# Finding the biaxial strain in the (110) plane that gives NaLaTa2O6 (P4/mmm) a chosen in-plane stress

The aim is an in-plane stress of -6.040 GPa for NaLaTa2O6 (P4/mmm), within 0.500 GPa, and the setting to vary is the biaxial strain in the (110) plane. Each run is a PET-OMAD-S calculation in UPET. Keep in mind that the only settings I am able to compute are -2, -1, +1 and +2 %.

The first run, at +2 %, gives 4.351 GPa.

The current result is too high. I use the fact that more stretching needs more tensile stress, so -1 % is the natural next step. It gives -2.948 GPa.

A linear estimate based on the last two runs points to about -2.3 %. At -2 %, the nearest available setting, the result is -6.355 GPa.

That is within the tolerance, so I stop here.